The share of S replaced by Se at which the transverse speed of sound of Cu2HgSiS4 (I-42m) reaches 2.248 km/s within 0.020 km/s is sought. It is determined by PBEsol calculations with the unnamed plane-wave code. Calculations can be carried out only at 0, 25, 50, 75 and 100 %.

A first run is made at 75 %, giving 2.070 km/s.
The value is too low. To find which way to go, a run at 50 % is made, giving 2.139 km/s.
The linear estimate based on the last two runs is 11 %. Taking the nearest available setting, 0 %, yields 2.384 km/s.
A straight line through the last two runs reaches the target at about 28 %. The nearest available setting is 25 %, which gives 2.259 km/s.
This is within the tolerance, and the search ends.